At what biaxial strain in the (110) plane does Be2Ge (antifluorite) reach a mean nearest-neighbour distance of 2.3305 Å, to within 0.0020 Å? Calculations with MACE-MPA-0 in MACE 0.3.16 can settle this. The settings available are 0, +0.75, +1.5 and +2.25 %. No other values can be run.

Starting at +1.5 %, the run gives 2.3274 Å. The value so far is too low. Since stretching a crystal usually moves its atoms apart, the next setting to try is +2.25 %, and that gives 2.3351 Å. So the search finishes without a setting that works. The target 2.3305 Å lies between the values for the adjacent settings +1.5 % and +2.25 %, and neither is within tolerance. +1.5 % is the nearer of the two at 2.3274 Å. Drawing a straight line between them gives an estimate of about +1.80 %.